# Crystals of two elements: selecting by minimum direct gap

Search among 8 crystals of two elements for a minimum direct gap of 5.3 eV, within 0.2 eV. Each minimum direct gap is calculated separately, with AM05+SOC in VASP. The crystal structures were relaxed beforehand with a different method, PBEsol.

The mean atomic mass of each candidate is already known:

```json
[
  {"candidate": "SnC (P6_3mc)", "mean atomic mass (u)": 65.4},
  {"candidate": "NaBr (rock salt)", "mean atomic mass (u)": 51.4},
  {"candidate": "SnO2 (rutile)", "mean atomic mass (u)": 50.2},
  {"candidate": "CaC2 (I4/mmm)", "mean atomic mass (u)": 21.4},
  {"candidate": "NaH (rock salt)", "mean atomic mass (u)": 12.0},
  {"candidate": "NaF (rock salt)", "mean atomic mass (u)": 21.0},
  {"candidate": "NaI (rock salt)", "mean atomic mass (u)": 74.9},
  {"candidate": "NaCl (rock salt)", "mean atomic mass (u)": 29.2}
]
```

Earlier data on crystals of two elements help here. Those with a higher mean atomic mass tend to have a smaller minimum direct gap. So the mean atomic mass points to the next candidate. The search begins with NaI, whose minimum direct gap is 3.4 eV. The last result is too low. So a crystal with a lower mean atomic mass is next: NaBr, with 51.4 u. It gives 4.1 eV. Too low. Next comes a crystal with a lower mean atomic mass, NaCl (29.2 u). Result: 5.2 eV. That is close enough to 5.3 eV. This crystal is the answer.